What we set out to find was the pressure that brought the lattice parameter c of CrPI (P-6m2) to 11.395 Å within 0.050 Å, using rev-vdW-DF2 calculations in VASP. Only the settings 0, 2, 4 and 8 GPa are admissible for the calculations.

To begin with we ran at 0 GPa, and the result was 12.446 Å. Since pressure usually shortens the lattice parameters, and our value was too high, we went to 4 GPa next. It came out at 11.720 Å. The direction was right, but we had not gone far enough. We continued to 8 GPa, which came out at 11.373 Å. So we had hit the target within the tolerance and stopped.